For Cu (fcc), the share of Cu replaced by Pt is sought at which the density equals 16.44 g/cm³ to within 0.60 g/cm³. The density is calculated with PBEsol using VASP. Calculations could be carried out only at the following settings: 0, 25, 50, 75 and 100 %.

The series began at 100 %, with a result of 21.58 g/cm³. Because the first run was made at the extreme setting and its result was too high, the search can proceed in one direction only. The run at 50 % followed and gave 16.18 g/cm³. This result falls within the accepted tolerance around the target of 16.44 g/cm³. No further setting was tested. Interpolation between the runs places exactly 16.44 g/cm³ near 52.4 %.